**Finding the right density among crystals of space group Pm that contain germanium**

We want a crystal with a density of 11.42 g/cm³, within 0.30 g/cm³, from a list of 13 crystals of space group Pm that contain germanium. Method: PBEsol, program: VASP, one candidate per run.

We already have the mean atomic mass for all candidates, listed here:

```
candidate     mean atomic mass (u)
HfSi5Ge3C3                      48
Si7Ge9                          53
NiPdIr2SiGe3                    99
Ti3VSi3Ge                       44
W2Mo2Si7Ge                      69
Pt8Si7Ge                       114
Si4GeC3                         28
CoPd3Si3Ge                      67
Si2Ge3SnPbC                     76
Si3GeC4                         26
Si5Ge4Sn3C4                     52
Si7Ge8Sn                        56
ZrHfSiGeO8                      42
```

The choice is guided by earlier results for crystals of space group Pm that contain germanium, where a higher mean atomic mass mostly came with a higher density. Starting with Pt8Si7Ge: 12.62 g/cm³. The last result is above the target, so the search moves to a lower mean atomic mass. NiPdIr2SiGe3, with 99 u, gives 11.24 g/cm³. This one fits 11.42 g/cm³ within the tolerance, so the search ends here after two runs.